### A search over the biaxial strain in the (0001) plane for a chosen volume per atom of Cd3Hg3SeS5 (P3m1)

For Cd3Hg3SeS5 (P3m1), the goal is a volume per atom of 24.78 Å³ within 0.05 Å³, and Stillinger-Weber calculations in LAMMPS are used to find the biaxial strain in the (0001) plane that achieves it. Runs were possible at -3, -2, -1 and 0 % and at no other settings, which limits the question to these points.

A first calculation at 0 % gives 25.44 Å³. The value so far was too high. Because stretching a crystal usually gives it more volume, the next run used -1 %, which gave 25.11 Å³.

Drawing a straight line through the last two results places the target near -2.0 %. The run at -2 %, the nearest possible setting, gives 24.78 Å³. This lies within the tolerance, so the search ends here.